Searching over biaxial strain in the (100) plane for a target strain normal to the plane in LaLuAl2O6 (I-42m)

Using PBEsol in the unnamed plane-wave code, I searched for the biaxial strain in the (100) plane that brings the strain normal to the plane of LaLuAl2O6 (I-42m) to -1.548 %, within 0.200 %. The settings are limited to -2.4, -1.2, +1.2 and +2.4 %, so any run has to use one of them.

My first run was at -2.4 %. It gave 1.725 %. The value so far is too high. Since a crystal that is stretched in a plane usually gets thinner across it, I moved to +1.2 %, which gave -0.802 %.

Following a straight line through the last two runs leads to about +2.3 %. The nearest available setting, +2.4 %, gave -1.568 %. Since this lies within the tolerance, no further runs were needed. The search took three runs in total.